Locating a given band gap among crystals that contain nitrogen

Among 11 crystals that contain nitrogen, a crystal with a band gap of 0.5 eV, to within 0.1 eV, was sought. Candidates were calculated one after another with vdW-DF2, using SIESTA. These calculations were performed on structures relaxed in advance with PBE. The following table gives the mean atomic mass of each candidate, which was known before the search began.

| candidate | mean atomic mass (u) |
|---|---|
| MgSiN2 (Pna2_1) | 20 |
| Ga2InB3N6 (P3m1) | 31 |
| Zr2NbN3 (I4/mmm) | 53 |
| Ti2CN (R-3m) | 30 |
| VWN2 (P6_3/mmc) | 66 |
| Sc3Al3In2N8 (Cm) | 35 |
| ScInN2 (C2/m) | 47 |
| ZnGeN2 (R3m) | 42 |
| Sc2Al3BN6 (P3m1) | 22 |
| YGa2InN4 (Cm) | 50 |
| Zn2SiSnN4 (I-4) | 42 |

Among crystals that contain nitrogen, a higher mean atomic mass had been found mostly to go with a smaller band gap in earlier results. The search made use of this trend.

The first calculation, for Zr2NbN3, yielded 0.0 eV. Being too low, the result led to the choice of YGa2InN4, a crystal with a lower mean atomic mass of 50 u, which yielded 0.5 eV. The crystal was therefore the one sought, and the search concluded.